Calculations with PBEsol in Quantum ESPRESSO locate the thickness of a film with (110) faces that brings the surface energy of TaNiSi (half-Heusler) to 2.083 J/m², within 0.010 J/m². The runs are restricted to 4, 6, 7.9 and 9.9 Å.

At 6 Å the result is 2.189 J/m². The value is too high, and one run does not show which way to go, so 9.9 Å is tried next: 2.049 J/m². As 6 Å and 9.9 Å bracket the target, the intermediate setting 7.9 Å is chosen, with 2.083 J/m². The target of 2.083 J/m² is thus met within the tolerance.

The table below gives every run in sequence.

| thickness (Å) | surface energy (J/m²) |
|---|---|
| 6 | 2.189 |
| 9.9 | 2.049 |
| 7.9 | 2.083 |